The strain along [100] under uniaxial stress at which TaFeO4 (P2_1/c) reaches the wanted band gap

We looked for the strain along [100] under uniaxial stress that brings the band gap of TaFeO4 (P2_1/c) to 0.57 eV, with a tolerance of 0.01 eV, using PBE in GPAW 26.7.0. Our choice was restricted to the settings we could actually run, which were -1.2, 0, +1.2 and +2.4 %.

The first run, at 0 %, gives 0.60 eV. Since this is too high and we do not yet know which way the value changes, we also ran -1.2 %, which gives 0.63 eV. Following a straight line through the two latest points, the target should be at roughly +1.2 %. At +1.2 %, the closest setting available, we get 0.57 eV. This meets the target of 0.57 eV within the tolerance, which ends the search.

The table that follows gives each of these runs in the order they were performed.

| strain (%) | band gap (eV) |
|---|---|
| 0 | 0.60 |
| -1.2 | 0.63 |
| 1.2 | 0.57 |